# Screening crystals that contain silver for a chosen volume per atom

We are looking for a volume per atom of 17.870 Å³, within 0.400 Å³, among 10 crystals that contain silver. The volume per atom is calculated for one crystal at a time, with PBEsol in VASP 6.6.1.

The candidates and their known mean atomic mass are as follows.

```
candidate     structure  mean atomic mass (u)
AgPd2Sn             R3m                 109.9
Sr2AgPtAs2        P-6m2                 104.7
Ag3PO4            P-43n                  52.3
AgPt3        Cu3Au type                 173.3
In5CuAgSn          P4mm                 108.0
MnAgPtPb          F-43m                 141.3
NiCu4Ag2Pt       P4/mmm                  90.5
In2Cu2Ag3Au        Pmm2                 109.7
Fe3Ag3Sb2          P4mm                  91.8
GaCd2AgO4          Ama2                  58.3
```

For crystals that contain silver, earlier results show the mean atomic mass and the volume per atom mostly rising together, so a higher mean atomic mass suggests a larger volume per atom. That guides our choice. As a first try we take AgPd2Sn. The calculated volume per atom is 16.435 Å³. Since the result is too low, MnAgPtPb comes next. Its mean atomic mass of 141.3 u is higher. The calculation gives 17.752 Å³. The result is close enough, so the search can stop here with this crystal.